I look among 10 crystals of space group Pmmm for one with a maximum atomic spin moment of 1.842 μB within 0.100 μB, calculating each candidate in turn with PBE in VASP.

The table gives the mean nearest-neighbour distance of each candidate, taken from earlier calculations.

```
candidate  mean nearest-neighbour distance (Å)
MnRu3                                     2.63
MgFeO2                                    2.14
LiScCr2O4                                 2.02
Ga2Co3Ag3                                 2.60
HfVN2                                     2.19
MnCoPdPt                                  2.68
TiNbMo2O8                                 1.99
MnCoNiPd                                  2.61
IrRu2MoO8                                 1.97
Co2NiPt                                   2.47
```

I chose candidates with this in mind: among crystals of space group Pmmm, earlier results show that the maximum atomic spin moment is mostly larger where the mean nearest-neighbour distance is larger. The first candidate is TiNbMo2O8, with a maximum atomic spin moment of 0.263 μB. The result is too low. I move to a larger mean nearest-neighbour distance and try Co2NiPt (2.47 Å), which gives 1.805 μB. So this crystal is the one I was looking for, found after two runs.